### Crystals that contain iodine: looking for a chosen volume per atom

I look for a volume per atom of 19.055 Å³, within 1.000 Å³, among 11 crystals that contain iodine. The calculations are done with PET-OMat-S in UPET, one crystal at a time. What I have to start with is the mean atomic mass of each candidate, listed below.

| candidate | mean atomic mass (u) |
|---|---|
| Cd4P6ICl (C2) | 66.49 |
| KAs4IO6 (P6/mmm) | 46.81 |
| Cs2LiSbI6 (Amm2) | 115.59 |
| NaTiIN (R3m) | 52.94 |
| CuAu3I4 (R-3m) | 145.26 |
| AuPTeI (Pmc2_1) | 120.61 |
| CaSbI (Fmmm) | 96.25 |
| RbTlSn2I6 (P4/mmm) | 128.87 |
| CuAuI2 (P3m1) | 128.58 |
| NaLaPI (P4/mmm) | 79.94 |
| K4SrSe2I2 (P4/mmm) | 72.86 |

For crystals that contain iodine, I know from earlier results that the volume per atom mostly rises with the mean atomic mass. Where I need a larger volume per atom, I pick a candidate whose mean atomic mass is higher.

To begin, I calculate RbTlSn2I6 and obtain a volume per atom of 48.804 Å³.

That is too high, so I turn to a crystal with a lower mean atomic mass: KAs4IO6, at 46.81 u. It gives 19.854 Å³.

That is within the tolerance, so this is the crystal I was looking for.